Finding a target minimum direct gap among crystals of space group P3m1

Using B3LYP in VASP, I compute the minimum direct gap of one candidate after another among 15 crystals of space group P3m1 until one is at 0.9 eV to within 0.2 eV. The crystal structures had been relaxed with PBEsol before these calculations.

For each candidate I already have the mean atomic mass:

\begin{tabular}{lr}
\hline
candidate & mean atomic mass (u) \\
\hline
Y2Sc3InN6 & 43 \\
Li2BrCl & 32 \\
LuScO3 & 54 \\
YScGaN3 & 41 \\
YScInN3 & 48 \\
AlIn3P4 & 62 \\
Zn2SeS & 60 \\
In3P2N & 70 \\
Cd6SeS5 & 76 \\
AlIn3As4 & 84 \\
AlIn2As3 & 80 \\
Al3P2N & 26 \\
AlGaInN3 & 42 \\
Si2Ge & 43 \\
ZnSiN2 & 30 \\
\hline
\end{tabular}

Among crystals of space group P3m1, a higher mean atomic mass has mostly gone with a smaller minimum direct gap in earlier results, so I let that guide the choice. Candidate 1 is YScGaN3. Result: 3.4 eV. To bring the value down I chose In3P2N, whose mean atomic mass of 70 u is higher. Its result is 0.4 eV. Linear estimate: mean atomic mass about 65 u. Nearest remaining: AlIn3P4, 62 u. Result: 2.3 eV. The search turns up nothing further. What I have so far, together with the rule behind the search, places the wanted mean atomic mass between 62 u and 70 u. I have no untried candidate in that range. My closest result remains 0.4 eV, for In3P2N.